The goal is a crystal with a density of 5.907 g/cm³, within 0.200 g/cm³, from among 12 crystals that contain iron. Each candidate is computed separately using PBEsol in Quantum ESPRESSO.

The mean atomic mass of each candidate is already known and is listed below.

```
candidate	mean atomic mass (u)
Fe2Ni9Pt (P4/mmm)	69.58
La2AlFeO6 (C2/m)	45.66
FeCoNiPd (P2/m)	69.97
Ba2FeF6 (I4/mmm)	49.39
FeCo3Pt4 (P-4m2)	126.62
Fe2GeC4 (spinel)	33.19
BaFe2As2 (I4/mmm)	79.77
MnFe3 (P2/m)	55.62
BaZrFe2O6 (P4/mmm)	43.62
Sr2FeMoO6 (Fm-3m)	42.30
MnFeGe (P6_3/mmc)	61.14
FeNi3 (Cmmm)	57.98
```

Among crystals that contain iron, a higher mean atomic mass has mostly gone with a higher density in earlier results. The choice of candidates follows this.

1. The search starts with La2AlFeO6, which gives 6.633 g/cm³.
2. To bring the value down, a candidate with a lower mean atomic mass is taken: Sr2FeMoO6, at 42.30 u. The result is 5.798 g/cm³.

This is the crystal sought. The search ends after two runs.